### Searching among crystals that contain lead for a chosen minimum direct gap

Which of 10 crystals that contain lead has a minimum direct gap of 0.7 eV, within 0.1 eV? We answer this by calculating candidates one by one with HSEsol in VASP. The crystal structures had been relaxed beforehand with r2SCAN.

The mean atomic mass of each candidate is already known and is listed below.

| candidate | structure | mean atomic mass (u) |
|---|---|---|
| Ge4PbO9 | C2 | 46 |
| Sr2ZrPbO6 | Fm-3m | 57 |
| ZrHfPb2O6 | P4/mmm | 78 |
| Ba2TiPbO6 | Amm2 | 63 |
| HfAl2PbO6 | P4/mmm | 54 |
| Ti2SnPb3O9 | Cm | 65 |
| TiSnPb2O6 | Fm-3m | 68 |
| HfPbO3 | cubic perovskite | 87 |
| Pb2TeS | P4/mmm | 144 |
| Cd2SnPb2S5 | R3m | 92 |

Earlier results help here. Among crystals that contain lead, those whose mean atomic mass is higher mostly have a minimum direct gap that is smaller, and this guides the choice.

For Sr2ZrPbO6, the first candidate, the result is 4.2 eV.

The result is too high. Following the rule of thumb, we pick Cd2SnPb2S5, which has a higher mean atomic mass of 92 u, and obtain 0.9 eV.

Since the result is too high, we move to Pb2TeS, whose mean atomic mass of 144 u is higher. Its result is 0.4 eV.

A search of this kind can end without a result, and this one did. The rule that steered the search, together with the values already obtained, places the wanted mean atomic mass between 92 u and 144 u. None of the remaining candidates lies in that interval, and the closest result, 0.9 eV, belonged to Cd2SnPb2S5.